Search for a target minimum direct gap among crystals that contain selenium

Among 15 crystals that contain selenium, the one with a minimum direct gap of 1.20 eV, within 0.08 eV, is sought. Candidates are calculated one after another with r2SCAN, using the unnamed plane-wave code.

The candidates and their formation energies, taken from earlier calculations, are as follows.

```
candidate              formation energy (eV/atom)
ZnPbSe2 (Pmn2_1)                           −0.680
Cd2HgSeS2 (Cm)                             −0.608
ZnAu2SnSe3S (Cm)                           −0.295
MgPb2SeS2 (P-3m1)                          −0.940
HfCu2Se3 (C2/m)                            −0.857
Cd3TeSe2 (P3m1)                            −0.681
CdPb2SeS2 (P-3m1)                          −0.676
Zn5Hg2Te6Se (Imm2)                         −0.477
MgZn3Se4 (Cm)                              −0.987
RbAgSe (half-Heusler)                      −0.461
Al4HgAs4Se (R3m)                           −0.565
ScAgSe2 (I-42d)                            −1.149
In2CuAgTe2Se2 (C2)                         −0.439
BeAg2SnSe4 (I-4)                           −0.454
MgAg2GeSe4 (I-4)                           −0.550
```

Previous results for crystals that contain selenium show formation energy and minimum direct gap varying in opposite directions in most cases, those with a higher formation energy having a smaller minimum direct gap. This was used to direct the search. For the first candidate, Cd2HgSeS2, the minimum direct gap comes out as 0.71 eV. The value falls short of the target. The next candidate therefore has a lower formation energy: HfCu2Se3, at −0.857 eV/atom, which gives 0.81 eV. This result is too low, so a crystal with a lower formation energy is taken next: MgZn3Se4, with −0.987 eV/atom. It gives 2.10 eV. The straight line through the two latest results indicates a formation energy of about −0.896 eV/atom. Among those left, MgPb2SeS2, at −0.940 eV/atom, is nearest. It yields 1.23 eV. Its value lies within the tolerance, and it is thus the crystal sought.